# Crystals that contain indium: selection by volume per atom

Among 13 crystals that contain indium, one is sought whose volume per atom lies within 0.3 Å³ of 28.9 Å³. The volume per atom is obtained candidate by candidate from r2SCAN+D3(BJ) calculations in VASP. Each candidate's mean atomic mass, known beforehand, is given in the table below.

```
candidate	mean atomic mass (u)
In4Se3S3 (P2/m)	79.2
AlIn3As4 (R3m)	83.9
GaIn7Se8 (Cm)	94.1
AlIn4As3N2 (R3m)	73.9
GaIn3TeSeS2 (P3m1)	85.6
In4Sb4Se3S (Cm)	101.3
GaIn3Te2Se2 (P3m1)	103.4
InGeTe3 (P-31m)	114.0
In2SeS (P-6m2)	85.2
In4TeSe2S (Cm)	97.1
Ga2In2SeS3 (Cm)	68.0
GaInSe2 (Cm)	85.6
GaInSe2 (P3m1)	85.6
```

In earlier results for crystals that contain indium, those with a higher mean atomic mass have mostly shown a larger volume per atom. The search makes use of this.

The first calculation, for AlIn4As3N2, yields 21.5 Å³. The result falls short of the target. The next candidate is therefore GaIn3Te2Se2, whose mean atomic mass is higher at 103.4 u, and it yields 31.4 Å³. Drawing a straight line through the two latest results gives a mean atomic mass of roughly 96.0 u. In4TeSe2S, with 97.1 u, is nearest among those remaining and returns 30.5 Å³. The value lies above the target, so GaIn7Se8, whose mean atomic mass of 94.1 u is lower, is calculated next, giving 28.9 Å³. As the value meets the target of 28.9 Å³ within the tolerance, the search ends with this crystal.